Which of the crystals of space group Cm that contain phosphorus has the wanted estimated Vickers hardness

The task is to find, among 15 crystals of space group Cm that contain phosphorus, one with an estimated Vickers hardness of 3.9 GPa, to within 0.1 GPa. Each candidate is calculated separately with PET-MAD-S 1.6 in UPET 0.3.1.

Previous calculations provide the mean nearest-neighbour distance of each candidate. They are listed in the table below.

```
candidate      mean nearest-neighbour distance (Å)
Al6Sb3As2P                                  2.4947
Al5In2SbAsP5                                2.4207
Al5InAs3P3                                  2.4115
Al3Ga2InPN5                                 1.9680
Al8GaInP10                                  2.3737
Al2Ga4SbAs3P2                               2.4234
AlGaIn2P4                                   2.4088
Al7Ga2As6P3                                 2.4110
Ga2In2Sb2AsP                                2.5443
GaIn2As2P                                   2.4653
In6Sb3As2P                                  2.6623
Al5GaAs3P3                                  2.3949
GaIn4Sb3P2                                  2.5921
Al3InSb2P2                                  2.4768
Ga6Sb3As2P                                  2.4802
```

Earlier data on crystals of space group Cm that contain phosphorus show a tendency that helps here. Those with a larger mean nearest-neighbour distance mostly have a lower estimated Vickers hardness, and the next candidate is chosen accordingly.

For Al2Ga4SbAs3P2, the first candidate, the calculated estimated Vickers hardness is 6.2 GPa.

That is too high, so the next candidate has a larger mean nearest-neighbour distance: GaIn4Sb3P2, with 2.5921 Å. It gives 3.9 GPa.

This is close enough to 3.9 GPa, so this crystal is the answer to the search.